For CoNi2Cu2 (R3m), I need the biaxial strain in the (0001) plane that brings the mean nearest-neighbour distance to 2.439 Å, within 0.001 Å. The runs use PBEsol in VASP 6.6.1. The available settings are -1.5, -1, -0.5 and 0 %, and nothing in between.

I start at 0 %. It gives 2.446 Å.

Current result: too high. Because stretching a crystal usually moves its atoms apart, the next setting is -0.5 %. It gives 2.439 Å. That is within the tolerance, so I stop here.